Problem: which of 14 crystals of the CsCl type has a maximum zone-centre phonon frequency without LO shift of 215.1 cm⁻¹, within 7.0 cm⁻¹? The maximum zone-centre phonon frequency without LO shift is calculated for one candidate at a time with LDA in SIESTA.

We start from the mean atomic mass, which is known for all candidates:

```
candidate  mean atomic mass (u)
YMg                          57
ZnCu                         64
AlRu                         64
ZrRu                         96
MgPd                         65
ScRu                         73
CuPd                         85
NiB                          35
TaPd                        144
ScAg                         76
AlPt                        111
LiMg                         16
NbCu                         78
NbMo                         94
```

Earlier results for crystals of the CsCl type show that those with a higher mean atomic mass mostly have a lower maximum zone-centre phonon frequency without LO shift. This guides the choice of the next candidate.

1. To start, we take ScRu, which gives 224.3 cm⁻¹.
2. Too high, then. Next is NbCu, whose mean atomic mass of 78 u is higher, and it yields 172.9 cm⁻¹.
3. As the value falls short of the target, the next candidate should have a lower mean atomic mass. This is ScAg, at 76 u, which gives 182.4 cm⁻¹.

Taken together, the results so far and the rule that guided the search place the wanted crystal at a mean atomic mass between 73 u and 76 u. None of the untried candidates falls in that interval, so the search ends here without a match. The closest result was that of ScRu, at 224.3 cm⁻¹.